## Selecting from crystals of three elements by band gap

We search 11 crystals of three elements for one with a band gap of 3.01 eV to within 0.20 eV. Candidates are calculated one after another using PBE+D3(BJ) in VASP 6.6.1. Relaxation of the crystal structures had been carried out earlier, with LDA. The table below lists the known mean atomic mass of every candidate.

```
candidate,structure,mean atomic mass (u)
SiGe6C3,Cm,49.99
SiGe3C,Cm,51.60
Cu2AgSn,P2_1/m,88.42
GeSeS,P1,61.22
KNO3,Pnma,20.22
Na2SO4,Fddd,20.29
ZnSnO2,P-4m2,54.02
SiGe2C,R3m,46.34
LiAgS,Cmcm,48.96
MgSiO3,Pnma,20.08
GaAlAs2,P-4m2,61.64
```

Among crystals of three elements, a higher mean atomic mass has mostly gone together with a smaller band gap in earlier results, and the choice of candidates is guided by this. The first candidate is MgSiO3, with a band gap of 6.09 eV. The result lies above the target. Moving to a higher mean atomic mass, we calculate LiAgS (mean atomic mass 48.96 u) and find 1.52 eV. A linear estimate from the last two results places the target near a mean atomic mass of 39.54 u. The closest remaining candidate is SiGe2C (46.34 u), which yields 0.00 eV. Against the expected trend, SiGe2C moves the result away from the target, which shows that the mean atomic mass is not all that counts. We continue the search. Since the result is too low, the next candidate should have a lower mean atomic mass. We choose KNO3, with 20.22 u, and obtain 2.90 eV. This crystal matches the target of 3.01 eV within the tolerance and is the one that was looked for.